**Finding the strain along [100] under uniaxial stress at which TaWSe3S (Pm) reaches a target volume per atom**

We now ask at which strain along [100] under uniaxial stress the volume per atom of TaWSe3S (Pm) reaches 20.40 Å³, to within 0.03 Å³, and we answer this with calculations using PBE+D3(BJ) in VASP 6.6.1. In answering this, we are restricted to the settings at which a run can be made, namely -1.5, 0, +1.5 and +3 %.

Our first run is made at 0 % and returns 20.01 Å³. To correct a value that is too low, we use the fact that stretching a crystal usually gives it more volume. It points to +3 % as the next setting, for which we find 20.41 Å³. That falls within the tolerance, so no further runs are needed, and the search is complete after two runs. Between the runs, interpolation puts the point of exactly 20.40 Å³ near +2.92 %.